### Search among crystals of space group Pmmm for a specified longitudinal speed of sound

Among 9 crystals of space group Pmmm, the one with a longitudinal speed of sound of 4.905 km/s, within 0.030 km/s, was sought. The longitudinal speed of sound was calculated for one candidate at a time at the PBEsol level with the unnamed code.

Earlier calculations provide the mean nearest-neighbour distance for every candidate. These values are given below.

| candidate | mean nearest-neighbour distance (Å) |
|---|---|
| MnAlNiAu | 2.66 |
| Co2Cu2AgAuSn2 | 2.64 |
| NiCuPdSn | 2.65 |
| Sc3InN4 | 2.23 |
| Zn2NiCu | 2.52 |
| AlFeNiIr | 2.56 |
| MnZnNiRh | 2.53 |
| NiCuPd4Sn2 | 2.68 |
| Ta2SiGe | 2.60 |

The choice of the next candidate was based on earlier results for crystals of space group Pmmm, according to which a larger mean nearest-neighbour distance is mostly accompanied by a lower longitudinal speed of sound.

1. For AlFeNiIr, the first candidate, the longitudinal speed of sound was calculated as 5.415 km/s.
2. This result is too high, so a crystal with a larger mean nearest-neighbour distance was chosen next: Ta2SiGe, whose mean nearest-neighbour distance is 2.60 Å. It gave 4.916 km/s.

This crystal is therefore the one that was sought, and the search was ended.